## A screen of crystals that contain chlorine by density

To find a crystal with a density of 3.687 g/cm³, within 0.100 g/cm³, candidates from a set of 11 crystals that contain chlorine are calculated one by one. The calculations use PBE in CP2K.

Each candidate's mean atomic mass was available from the start and is listed below.

| candidate | structure | mean atomic mass (u) |
|---|---|---|
| CsSnI2Cl | Pmmm | 108.17 |
| CsCaCl3 | cubic perovskite | 55.87 |
| Y4AsClO4 | P2/m | 53.00 |
| CsAu3AsCl | P3m1 | 139.03 |
| LiCl | NiAs type | 21.20 |
| Cs2TeCl6 | Fm-3m | 67.35 |
| Cs2BrCl | P4mm | 95.29 |
| CsNaCl2 | R-3m | 56.70 |
| Na2ICl | R-3m | 52.08 |
| K2AlAgCl6 | Fm-3m | 42.57 |
| Tl2ICl | P4/mmm | 142.78 |

For crystals that contain chlorine, the mean atomic mass and the density have mostly risen together in earlier results. Those with a higher mean atomic mass tend to have a higher density, and this guides the choice.

1. The first candidate is Y4AsClO4, and its density comes out as 5.024 g/cm³.
2. The last result is too high, so a crystal with a lower mean atomic mass is next: LiCl, whose mean atomic mass is 21.20 u. It gives 1.952 g/cm³.
3. Drawing a straight line through the last two points gives a mean atomic mass of roughly 39.16 u for the target, and the nearest remaining candidate, K2AlAgCl6 (42.57 u), yields 2.690 g/cm³.
4. That is below the target. The next candidate therefore has a higher mean atomic mass: Na2ICl, at 52.08 u, which gives 2.997 g/cm³.

This search did not find a matching crystal in four runs. Its results, read together with the search rule, place the wanted mean atomic mass between 52.08 u and 53.00 u. No untried candidate has a mean atomic mass within those bounds. The closest value obtained was 2.997 g/cm³, for Na2ICl.